Among 12 crystals of space group Pmmm, one with a Debye temperature within 8 K of 177 K is sought. Calculations are performed with SevenNet-l3i5 in SevenNet for a single candidate at a time. The candidates and their volume per atom, as known from earlier calculations, are given in the table below.

```
candidate      volume per atom (Å³)
Fe3Ni8Au                     11.709
Ti2TaNbAl12                  15.964
Fe6Co5Pd                     11.784
InCuAgPt                     16.569
GaCuAgPt                     14.963
AlCuAgPt                     14.758
MnFeCo2Ni2Pd2                12.411
Pd2Pt2GeSn                   18.419
MnFeNiPt                     12.678
MnFe2Ni5Pt4                  12.970
Pd2Pt2SiGe                   16.373
Sr5CdO6                      16.948
```

Earlier results for crystals of space group Pmmm show that those with a larger volume per atom mostly have a lower Debye temperature. This guides the choice of candidates.

Starting with Pd2Pt2SiGe, one obtains a Debye temperature of 205 K.

As the result exceeds the target, the next candidate should have a larger volume per atom. Sr5CdO6, at 16.948 Å³, is chosen and yields 392 K.

The result for Sr5CdO6 moved away from the target, contrary to the rule of thumb. The volume per atom is evidently not the only factor, and the search continues. As the result exceeds the target, the next candidate should have a larger volume per atom. Pd2Pt2GeSn, at 18.419 Å³, is chosen and yields 181 K.

It is thus the crystal that was sought, and the search ends here.